At which biaxial strain in the (110) plane does the mean nearest-neighbour distance of TiN (rock salt) reach 2.1275 Å, within 0.0003 Å? We answer this with SevenNet-0 calculations in SevenNet. The available settings are -0.5, 0, +0.5 and +1 %. Runs at any other setting are not possible.

At 0 %, the first run gives 2.1266 Å. The last run gives a value that is too low. The next setting follows from the fact that stretching a crystal usually moves its atoms apart. It is +1 %, and it gives 2.1283 Å. Fit a straight line to the last two points. It predicts the target at about +0.53 %. So we try +0.5 %, which gives 2.1274 Å. It is within the tolerance. So three runs were enough to reach the target.